Using EAM in LAMMPS, I search for the pressure that gives Ag (fcc) a lattice parameter a of 4.008 Å, with a tolerance of 0.006 Å. Only the following settings can be used for a run: 0, 3, 6 and 9 GPa.

I start at 0 GPa, which gives 4.090 Å. So far the result has been too high. Pressure usually shortens the lattice parameters, which is why I chose 6 GPa for the next run. The result was 4.021 Å. Still short of the target, I go further in the same direction, to 9 GPa, which gives 3.992 Å. This search found no setting within the tolerance. The target, 4.008 Å, lies between the results of the neighbours 6 GPa and 9 GPa. I keep 6 GPa as the closest, with 4.021 Å, and a linear estimate between the two gives about 7.3 GPa.

All runs described so far are summarized below, listed in the order they were made.

```
pressure (GPa)  a (Å)
0               4.090
6               4.021
9               3.992
```